The task is to find the pressure at which the lattice parameter a of Mg2ZnC3N6 (C2/m) reaches 5.408 Å, within 0.020 Å. Calculations with HSEsol in the unnamed plane-wave code answer it. Settings are fixed in advance. They are 0, 4, 8 and 16 GPa, and runs are possible at these only.

First run: at 0 GPa, the value is 5.602 Å. So far the result is too high. Since pressure usually shortens the lattice parameters, the search moves to 8 GPa. That run gives 5.399 Å. That is close enough to 5.408 Å. No further runs are needed.